The mean nearest-neighbour distance of HgI (I4/mmm) as a function of pressure: locating the target

This part of the work searches over pressure for HgI (I4/mmm) until its mean nearest-neighbour distance matches 2.741 Å to within 0.001 Å, using SevenNet-0+D3(BJ) calculations in SevenNet. We can carry out the calculations at 0, 1, 2 and 3 GPa, and at no other settings.

We started at 0 GPa and got 2.723 Å. A value that is too low from the very end of the range narrows things down to one side. Our next run therefore used 2 GPa, and it returned 2.741 Å. That is within the tolerance, so the search ends here after two runs.